Determination of the biaxial strain in the (0001) plane that gave Ni6Si2B (P-62m) the wanted strain normal to the plane

The task was to find the biaxial strain in the (0001) plane at which the strain normal to the plane of Ni6Si2B (P-62m) reached 1.7 %, within 0.2 %. This was determined with PBE calculations in VASP. Runs were possible only at -1, -0.5, +0.5 and +1 %.

At +0.5 %, the initial run yielded -0.8 %. The last result was too low. The next setting, -0.5 %, was chosen on the side indicated by the fact that a crystal that is stretched in a plane usually gets thinner across it. It gave 0.9 %.

The last two runs, joined by a straight line, indicated about -0.97 %. At -1 %, the closest available, the result was 1.7 %. This satisfied the target value, 1.7 %, within the tolerance. The search was stopped after three runs.